This search looks for a minimum direct gap of 1.20 eV, within 0.05 eV, among 10 crystals that contain tin. Each candidate is calculated in turn with rVV10 in the unnamed code.

For each candidate, the volume per atom is known from previous calculations. These values are shown below.

| candidate | structure | volume per atom (Å³) |
|---|---|---|
| Ge2Sn2Se3S | Pm | 26.23 |
| SnPbO2 | Pmm2 | 19.76 |
| Ge3Sn3Te3SeS2 | Cm | 28.40 |
| HfSnSeS3 | P3m1 | 24.10 |
| Zn3SnTeSe3 | Pm | 27.61 |
| Pt2Sn3S10 | C2/m | 22.31 |
| GeSnTe2 | Pmn2_1 | 31.99 |
| Sn2S3 | Pnma | 24.52 |
| BaSrZrSnO6 | F-43m | 14.60 |
| MgZn2Sn3O6 | P3m1 | 16.03 |

Previous results on crystals that contain tin indicate that the minimum direct gap is mostly smaller where the volume per atom is larger. The search relies on this trend.

1. The search begins with Ge2Sn2Se3S. Its minimum direct gap is 0.88 eV.
2. This falls short of the target. The next candidate has a smaller volume per atom. We choose HfSnSeS3, with 24.10 Å³, which yields 1.17 eV.

The target, 1.20 eV, is thus met by this crystal. In total the search took two runs.